For 8 crystals of space group P-3m1, the elastic constant C13 is calculated successively with SevenNet-0 in SevenNet until one is found with a value of 85 GPa, within 7 GPa. The table below lists the volume per atom of every candidate, taken from earlier calculations.

```
candidate   volume per atom (Å³)
K2TiF6                      15.6
CoNiAsP                     13.1
In2Co3                      16.0
Nb2VCN2                     10.5
Ti3SnPb2O9                  12.5
LaSc2TiO6                   13.5
LiTl2FeF6                   16.3
HfTi2C3                     11.1
```

For crystals of space group P-3m1, the elastic constant C13 has been found in most cases to decrease as the volume per atom increases, which informs the selection of the next candidate.

The search begins with Nb2VCN2, for which the calculation gives 258 GPa.

Since the value exceeds the target, the search turns to a crystal with a larger volume per atom, namely In2Co3 (16.0 Å³). The result is 85 GPa.

This crystal is therefore the one sought, and the search concludes.